It is to be determined at which biaxial strain in the (001) plane a volume per atom of 33.5 Å³ ± 0.1 Å³ is obtained for SbTe4 (P4/mcc). PBE calculations are run in VASP for this. The runs are restricted to -2.25, -1.5, -0.75 and 0 %.

First, 0 % is tried. This gives 33.8 Å³.
It is known that stretching a crystal usually gives it more volume. With the current value too high, the search was therefore moved to −1.5 %, which gave 33.1 Å³.
The linear estimate from the last two runs is about −0.64 %. At −0.75 %, the closest setting available, 33.5 Å³ is obtained.
Since the tolerance is satisfied, the search stops at this point, after three runs.